We want to find the biaxial strain in the (0001) plane at which the Fermi velocity of ZrTe2 (CdI2 type) comes to 5.15 ×10⁵ m/s, to within 0.03 ×10⁵ m/s, using LDA calculations in FLEUR. We did not relax the structures with the same method. They had been relaxed with PBE+D3(BJ) before these calculations. The available settings are 0, +0.75, +1.5 and +2.25 %, and any answer must come from this list.

The first run, at 0 %, gives 5.35 ×10⁵ m/s. The first run already used the setting at the end of the range, and its value came out too high. Only settings on one side remain, so the next run used +1.5 %, which gave 4.94 ×10⁵ m/s. Taking a straight line through the last two runs, we expect the target near +0.73 %. The run at +0.75 %, the nearest setting available, gives 5.15 ×10⁵ m/s. That meets the target of 5.15 ×10⁵ m/s within the tolerance, which ends the search after three runs.

The table below lists all runs described above, in the order in which they were made.

```
strain (%)  mean Fermi velocity (×10⁵ m/s)
0                                     5.35
1.5                                   4.94
0.75                                  5.15
```